Goal: a net spin moment per atom of 1.223 μB, within 0.050 μB, among 12 crystals that contain iron. Method: PBE in GPAW, applied to one candidate after another.

Earlier calculations give the mean nearest-neighbour distance of each candidate. The table lists these values.

```
candidate	mean nearest-neighbour distance (Å)
FeCoSiGe (P2_1)	2.336
NaMnFeO4 (Imma)	1.982
SrMnFeSbO6 (R3)	2.035
FeCoPd (I4mm)	2.497
GaFe3Bi (R-3m)	2.582
FeO2 (Fd-3m)	1.903
Fe4Si3Sn (R3)	2.352
MnFeNi6 (P4/mmm)	2.502
Al3Fe3Se4O4 (R3m)	2.093
YFeO3 (cubic perovskite)	2.048
Fe3Ni2Pt (C2/m)	2.534
Fe4P (P-43m)	2.107
```

Earlier results for crystals that contain iron show a trend. Those with a larger mean nearest-neighbour distance mostly have a larger net spin moment per atom. We use this to guide the choice. The first candidate is SrMnFeSbO6. Its net spin moment per atom comes out as 0.800 μB. Too low. The next choice is FeCoSiGe, whose mean nearest-neighbour distance is larger, at 2.336 Å. Its result is 0.264 μB. FeCoSiGe did not behave as the rule of thumb predicts. Its result is further from the target. The mean nearest-neighbour distance is only part of the picture. We are below the target. We pick a crystal with a larger mean nearest-neighbour distance. That is GaFe3Bi, with 2.582 Å, and it gives 1.263 μB. This crystal is the one sought. The search took three runs.